A series of LDA calculations with FLEUR MaX-R8.1 was used to identify the biaxial strain in the (0001) plane at which the band gap of Hf2Se3S (P3m1) comes to 0.31 eV, within 0.02 eV. The crystal structures had previously been relaxed with PBE+D3(BJ). Calculations are available only at the following settings: -2, 0, +1 and +2 %.

An initial calculation at -2 % yields 0.00 eV. A value below the target at the limiting setting restricted the search to the settings on the opposite side. Accordingly, 0 % was chosen for the second run, and it gave 0.16 eV.

The straight line through the last two points meets the target at roughly +1.9 %. We therefore ran +2 %, the nearest available setting, and obtained 0.40 eV. A linear estimate from the last two results places the target near +1.2 %. At the closest available setting, +1 %, we obtain 0.32 eV. The result is within the tolerance, so no further runs were required.